Finding the strain along [0001] under uniaxial stress that gives NaLiTaNbO6 (R3) the wanted volume per atom

Task: find the strain along [0001] under uniaxial stress at which the volume per atom of NaLiTaNbO6 (R3) reaches 12.464 Å³, within 0.020 Å³. Each trial is a MACE-MPA-0+D3(BJ) calculation in MACE. Runs can only be set up at the following settings: 0, +1.2, +2.4 and +3.6 %.

At 0 %, the first run gives 12.107 Å³. So far the result is too low, and it is known that stretching a crystal usually gives it more volume. The search therefore continues with +2.4 % and obtains 12.347 Å³. A straight line through the last two runs reaches the target at about +3.6 %. The nearest available setting is +3.6 %, which gives 12.475 Å³. The target of 12.464 Å³ is now met within the tolerance, and the search is complete.

In the table that follows, the runs described above are given in the same order as they were run.

| strain (%) | volume per atom (Å³) |
|---|---|
| 0 | 12.107 |
| 2.4 | 12.347 |
| 3.6 | 12.475 |